Candidate crystals of space group P6_3/mmc for a prescribed volume per atom

The question is which of 9 crystals of space group P6_3/mmc has a volume per atom of 16.9 Å³, to within 0.7 Å³. Candidates are calculated one after the other with PBE in CP2K. The following table gives the known mean atomic mass of each candidate.

\begin{tabular}{lr}
\hline
candidate & mean atomic mass (u) \\
\hline
Ta3CrC2 & 103.14 \\
LaCuSi & 76.85 \\
La2Ge & 116.82 \\
La2Pb & 161.67 \\
Zr2AlN & 55.86 \\
LuYO3 & 62.37 \\
Nb3Sn & 99.36 \\
LiNbCl3 & 41.24 \\
La2Sn & 132.18 \\
\hline
\end{tabular}

In crystals of space group P6_3/mmc, the volume per atom has mostly increased with the mean atomic mass in earlier results. The search relies on this tendency when choosing candidates. For the first candidate, Nb3Sn, the volume per atom is 19.4 Å³. The result is above the target. Moving to a lower mean atomic mass leads to LaCuSi, whose mean atomic mass is 76.85 u. The calculation gives 21.8 Å³. For LaCuSi, the value moved the wrong way. The mean atomic mass alone does not determine the result. Further candidates are examined. Since the result is too high, a candidate with a lower mean atomic mass is chosen. Zr2AlN has a mean atomic mass of 55.86 u and gives 16.7 Å³. This is the crystal that was looked for. No further candidate needs to be examined.